The target is a minimum direct gap of 2.35 eV, within 0.04 eV. The candidates are 9 crystals that contain gold. Each run uses HSE06 in the unnamed code on one candidate. A prior relaxation with PBE provided the structures for these calculations. The candidates and their known mean atomic mass are listed below.

```
candidate              mean atomic mass (u)
Na12CuAgAu2O8 (Amm2)                  40.38
AuSbO2 (R-3m)                         87.68
CsAu (CsCl type)                     164.94
GaAuAsCl (I2_12_12_1)                 94.27
CsAgAuCl3 (Ama2)                      90.68
AuAsO2 (R-3m)                         75.97
LiAuO (I4/mmm)                        73.30
Au2BiSbS4 (Cc)                       106.61
RbAu (CsCl type)                     141.22
```

For crystals that contain gold, earlier results link mean atomic mass and minimum direct gap. A higher value of one mostly comes with a lower value of the other. The choice of candidates follows this. Candidate 1 is RbAu, with a minimum direct gap of 2.07 eV. The target is higher than this. A lower mean atomic mass is needed. Au2BiSbS4, with 106.61 u, yields 2.34 eV. The target of 2.35 eV is reached within the tolerance. This crystal is the answer, found after two runs.